## Finding the share of N replaced by C that gives BN (wurtzite) a wanted lattice parameter c

Using PBEsol in VASP, the lattice parameter c of BN (wurtzite) is calculated at several values of the share of N replaced by C until it comes to 4.223 Å, within 0.002 Å. The calculations are limited to 0, 4.17, 6.25 and 12.5 %, and no other settings are possible.

Starting at 0 %, the value comes out as 4.205 Å. Next run: 4.17 %, which gives 4.217 Å. It was chosen because the first run used a setting at one end of the range and gave too low a value, so all remaining candidates lie on one side. From the last two results, a straight line meets the target at roughly 6.3 %. The run at 6.25 %, the closest available, gives 4.223 Å. That is close enough to the target 4.223 Å, and the search ends after three runs.